This entry identifies which of 13 sheets that contain hafnium has an ionisation energy of 5.614 eV, within 0.040 eV. It calculates the ionisation energy for one candidate at a time with PBE+D3(BJ) in the unnamed code. For each candidate, the band gap is already known from earlier calculations:

```
candidate           form  band gap (eV)
HfSe2           5 layers            0.3
HfSn2SeS5   single layer            0.6
ZrHf2Te2S4  single layer            0.4
Hf3SeS5         2 layers            0.9
Zr3HfS8     single layer            1.1
Zr2HfSe6    single layer            0.4
HfPt2S6         2 layers            1.0
ZrHfSn2S8   single layer            1.3
HfBrN           3 layers            2.1
ZrHfS4          2 layers            1.0
ZrHf2Se4S2  single layer            0.5
HfS2            2 layers            1.1
HfSeS           2 layers            0.6
```

In earlier results for sheets that contain hafnium, the ionisation energy is mostly higher when the band gap is larger. The candidates are chosen with this in mind.

The first result, for HfSe2, is 5.430 eV.

That is too low, so the next candidate has a larger band gap: ZrHf2Se4S2, with a band gap of 0.5 eV. It gives 5.628 eV.

ZrHf2Se4S2 gives 5.628 eV and thus meets the target. This ends the search after two runs.